Search over strain along [010] under uniaxial stress for a set uniaxial stress in ZrTaWSi6 (P2)

Runs with PBEsol in VASP 6.6.1 are used to pin down the strain along [010] under uniaxial stress at which the uniaxial stress of ZrTaWSi6 (P2) equals 4.6 GPa, to within 0.6 GPa. Runs can only be done at -1.5, -0.75, +0.75 and +1.5 %. Nothing in between is available.

First run at −1.5 %: −6.9 GPa.
Because more stretching needs more tensile stress, and the current value is too low, +0.75 % is the setting to try next. It gives 3.2 GPa.
Going the right way, though not yet far enough. At +1.5 % the result is 6.1 GPa.
No setting hits the target. +0.75 % and +1.5 % are neighbours and 4.6 GPa lies between their results, but neither is within the tolerance. Closest is +0.75 % at 3.2 GPa. A straight line between the two reaches 4.6 GPa at about +1.11 %.

All runs so far, in the order they were made:

```
strain (%)  uniaxial stress (GPa)
−1.5                         −6.9
0.75                          3.2
1.5                           6.1
```